We search for the biaxial strain in the (100) plane at which the band gap of SiGeSnSe6 (P2) reaches 0.239 eV within 0.005 eV, computing each run with PBEsol in GPAW. Runs are possible only at -0.8, 0, +0.8 and +1.6 %, and the search therefore stays within this set.

We begin with a run at 0 %. It gives 0.315 eV. We are above the target and do not yet know the direction, so we probe +1.6 %. The result is 0.237 eV. That meets the tolerance, so no further run is needed.